At which thickness of a film with (110) faces does the minimum direct gap of ZnCdTe2 (I-42d) reach 1.68 eV, within 0.01 eV? Calculations with PW91 in VASP can answer this. The atom positions and cell shapes come from an earlier relaxation with PBEsol. Runs were possible at a fixed set of settings only. These were 4.5, 6.7, 8.9 and 11.1 Å.

A first calculation at 8.9 Å gives 1.65 eV. That is too low. One run does not show which way to go, so we try 11.1 Å. It gives 1.52 eV. The step took us further from the target. So we turn around and try 4.5 Å. It yields 2.16 eV. One result is above the target and the other below, at 4.5 Å and 8.9 Å. A run at 6.7 Å, in between, gives 1.68 eV. That meets the target of 1.68 eV, so the search is over.